A crystal is sought among 11 crystals that contain silver whose mean nearest-neighbour distance lies within 0.0400 Å of 2.5895 Å. The candidates are calculated in turn with r2SCAN, run in VASP.

The mean atomic mass of each candidate is known beforehand. The values are:

```
candidate	structure	mean atomic mass (u)
TaNbAg2O6	R-3	58.6
InAg2SbO5	P4mm	59.1
Ca3Ag	Cu3Au type	57.0
MgAgP	P4/nmm	54.4
Sc2TiNbAg4	Pmm2	82.8
Ag3Sn	P6_3/mmc	110.6
Ag2Te	P2_1/c	114.4
Al4Ag3AuO8	Imm2	47.3
NiAg11Sn3Sb	Pm	107.7
Al4Ag3	Amm2	61.6
Ag2O	CdI2 type	77.2
```

The choice is guided by a trend seen in earlier results for crystals that contain silver: where the mean atomic mass is higher, the mean nearest-neighbour distance is mostly larger.

1. The first candidate is Ca3Ag. Its mean nearest-neighbour distance comes out as 3.5701 Å.
2. The result is above the target. The next candidate should have a lower mean atomic mass, and Al4Ag3AuO8 (mean atomic mass 47.3 u) gives 1.9580 Å.
3. The last two points, taken on a straight line, give about 51.1 u as the mean atomic mass for the target. The nearest remaining crystal is MgAgP, at 54.4 u, and it yields 2.6132 Å.

The search ends here after three runs: this crystal meets the target.